We ask at which thickness of a film with (010) faces the density of states near the Fermi level of NbWMo (Fmm2) reaches 0.69 states/eV per atom, within 0.02 states/eV per atom, and answer this with PBE calculations in CP2K. All structures were taken from an earlier relaxation with PBEsol. Runs are available at 4.5, 6.8, 9 and 11.3 Å and at no other settings.

At 4.5 Å, the starting point, the result is 1.03 states/eV per atom. Because the first run was already at a limit of the range and came out too high, the remaining choices all fall on one side. 6.8 Å was next in line and produced 1.01 states/eV per atom. The last step went the right way but not far enough, so we continued to 9 Å. This gives 0.74 states/eV per atom. The direction was right, but the step was too small. A run at 11.3 Å gives 0.70 states/eV per atom. This meets the target of 0.69 states/eV per atom within the tolerance, which concludes the search.